Target: a density of 7.087 g/cm³ ± 0.006 g/cm³ for LuYO3 (P6_3/mmc). The setting varied is strain along [0001] under uniaxial stress, and each run is a MACE-MPA-0 calculation in MACE 0.3.16. The available settings are limited to -3.6, -2.4, -1.2 and 0 %.

The search begins at -3.6 %, which yields 7.124 g/cm³. The current value is too high, and stretching a crystal usually lowers its density. The search therefore continued with -1.2 %, which produced 7.040 g/cm³. A straight line through the last two runs reaches the target at about -2.5 %. The nearest available setting is -2.4 %, which gives 7.083 g/cm³. The value is accepted, being within the tolerance, and the search ends.